**Identifying a crystal with a specified density among crystals that contain selenium**

The aim is to find which of 12 crystals that contain selenium has a density of 7.26 g/cm³, within 0.10 g/cm³. The density is calculated for one candidate at a time with PBE+D3(BJ) in VASP.

Known values of mean atomic mass for each candidate are given in the table.

| candidate | mean atomic mass (u) |
|---|---|
| Mo4Te6SeS (Pm) | 105.0 |
| Ta2W2Te3Se5 (P3m1) | 125.6 |
| Pt4Sn4Te3Se5S8 (Cm) | 95.4 |
| ZrHfSe3S (P3m1) | 89.8 |
| TiSn3Se4S4 (P3m1) | 70.7 |
| ZrV3Te2Se6 (Pm) | 81.1 |
| BiAsTe2Se (R3m) | 123.6 |
| Mo4Se7S (R3m) | 80.7 |
| WSeS (C2/m) | 98.3 |
| AuSe3 (P4/mmm) | 108.5 |
| Bi4Sb2Te5Se (P3m1) | 149.7 |
| Hg2TeSe (R3m) | 151.9 |

For crystals that contain selenium, earlier results indicate that the density is mostly higher when the mean atomic mass is higher. This rule guided the next choice.

1. For the first candidate, AuSe3, the result is 8.38 g/cm³.
2. Too high a value calls for a lower mean atomic mass. The next candidate, ZrV3Te2Se6 with 81.1 u, gives 6.30 g/cm³.
3. A straight line through the last two results puts the target at a mean atomic mass of about 93.7 u. Of the candidates left, Pt4Sn4Te3Se5S8 comes nearest, with 95.4 u, and it gives 7.20 g/cm³.

Pt4Sn4Te3Se5S8 meets the target with 7.20 g/cm³.